The question considered is which share of Rb replaced by Cs brings the volume per atom of RbH (rock salt) to 31.2 Å³, with a tolerance of 0.2 Å³. It is answered by optB88-vdW calculations in CP2K 2026.2. The search is restricted to the computed settings, namely 0, 25, 50, 75 and 100 %.

The search begins at 25 %, where the result is 28.1 Å³.

As the result falls short of the target and its dependence is not yet known, a further run is made at 50 %. It gives 29.5 Å³.

On a straight line through the last two results, the target lies at approximately 80 %. At 75 %, the closest available setting, the value is 30.8 Å³.

The last step moved in the right direction but not far enough. The next run, at 100 %, gives 31.9 Å³.

No setting meets the tolerance. The target of 31.2 Å³ lies between the results for the neighbouring settings 75 % and 100 %, but neither is close enough. The closer of the two is 75 %, with 30.8 Å³. A straight line between the two results reaches the target at about 84 %.